# Crystals of space group P-3m1 screened for a target volume per atom

From a set of 11 crystals of space group P-3m1, a crystal with a volume per atom of 21.88 Å³ (tolerance 0.70 Å³) is sought. The calculations are carried out with LDA in SIESTA, for one candidate at a time. The mean atomic mass of each candidate is already known and is listed below.

```
candidate	mean atomic mass (u)
Al2Ge2O5	31
WTeSe	130
Ti3V3Al2C4	33
Ti3TaSe8	80
Ti3TaTe8	112
Ti3TaS8	48
GaInTeSe	98
Ba3CaTa2O9	64
Ba3CaRu2S9	63
BaPb2P2	123
BaMg2N2	43
```

Among crystals of space group P-3m1, earlier results indicate that a higher mean atomic mass mostly goes with a larger volume per atom. The choice of candidates follows this trend.

The initial calculation, for GaInTeSe, returns 29.00 Å³. Too high, so Ba3CaRu2S9 is tried next, with a lower mean atomic mass of 63 u. Its result is 22.18 Å³. This is close enough to the target of 21.88 Å³, and the search concludes with this crystal after two runs.